For TaFeO4 (I-4m2), the strain along [100] under uniaxial stress is sought at which a volume per atom of 12.227 Å³ is obtained, with a tolerance of 0.005 Å³. All runs were carried out with PBEsol in VASP 6.6.1. Only the settings -1.6, -0.8, 0, +0.8 and +1.6 % could be sampled in the runs.

The initial run is performed at +1.6 % and gives 12.254 Å³. The last value was found to be too high. This points to the side of +0.8 %, because stretching a crystal usually gives it more volume, and a value of 12.226 Å³ was obtained with that setting.

Since the deviation from 12.227 Å³ is within the tolerance, this setting was accepted and the search was terminated after two runs. An interpolation between the runs places the exact value of 12.227 Å³ at about +0.829 %.